We want to find the biaxial strain in the (11-20) plane at which the lattice thermal conductivity at 300 K of Al2GaAs3 (P3m1) comes to 31.7 W/(m K), to within 0.2 W/(m K), using PBEsol calculations in GPAW 26.7.0. The calculations can be done at 0, +0.8, +1.6 and +2.4 % and at no other settings.

The search begins at +0.8 %, with a result of 34.9 W/(m K).

This is too high. A single run says nothing about which way the value moves, so we tried 0 % as well and got 35.3 W/(m K).

The direction was wrong. On the other side, at +1.6 %, the result is 33.7 W/(m K).

The last step went the right way but not far enough, so the next run is at +2.4 %, further on. It gives 31.7 W/(m K).

The value is within the tolerance, and we stopped the search at this point, after four runs in total.

The runs described so far are summarised below, in the order in which we made them.

```
strain (%),lattice thermal conductivity at 300 K (W/(m K))
0.8,34.9
0,35.3
1.6,33.7
2.4,31.7
```